Among 12 crystals that contain bismuth, we look for a formation energy of -1.4442 eV/atom, within 0.0900 eV/atom. Calculations with PBE in Quantum ESPRESSO handle one candidate at a time. Each candidate's mean nearest-neighbour distance is already known from past calculations. The table gathers them in one place.

| candidate | mean nearest-neighbour distance (Å) |
|---|---|
| Ba2NbBiO6 (Fm-3m) | 2.2483 |
| K2AuBi (Cmcm) | 3.1735 |
| Bi2SbTe2S (P-3m1) | 3.0799 |
| GaInBi2O6 (P-6m2) | 2.1164 |
| Pb2BiPS6 (C2/m) | 2.4723 |
| RbTlBi2O4 (C2) | 2.2915 |
| NaLiBi2O6 (Cmmm) | 2.1935 |
| Sr2VBiO6 (I4/m) | 2.0813 |
| Cs2BiSbO4 (C2) | 2.2878 |
| Sc6BiSb (P-6m2) | 3.1635 |
| CuBiSeO (P4/nmm) | 2.4370 |
| AlGaBi2 (P3m1) | 2.7851 |

Earlier results for crystals that contain bismuth show a pattern. Those with a larger mean nearest-neighbour distance mostly have a higher formation energy. That helps steer the search. We start with Bi2SbTe2S. The calculation gives -0.0467 eV/atom. The result is too high. The next pick is CuBiSeO, with a smaller mean nearest-neighbour distance of 2.4370 Å. It returns -0.6398 eV/atom. This is above the target. A candidate with a smaller mean nearest-neighbour distance should help, and Sr2VBiO6 has one, at 2.0813 Å. Its result is -2.2492 eV/atom. By a linear estimate, the target sits at a mean nearest-neighbour distance of about 2.2592 Å. The best match left is Ba2NbBiO6, whose mean nearest-neighbour distance is 2.2483 Å. The calculation gives -2.4507 eV/atom. Against expectation, the result for Ba2NbBiO6 drifts away from the target. So the mean nearest-neighbour distance is only part of the picture. The search carries on. Since the value is too low, we try RbTlBi2O4, which has a larger mean nearest-neighbour distance (2.2915 Å). Result: -1.1328 eV/atom. That is too high, so the next candidate should have a smaller mean nearest-neighbour distance. The choice is Cs2BiSbO4, whose mean nearest-neighbour distance is 2.2878 Å. It gives -1.4057 eV/atom. This crystal matches -1.4442 eV/atom closely enough. The search is over.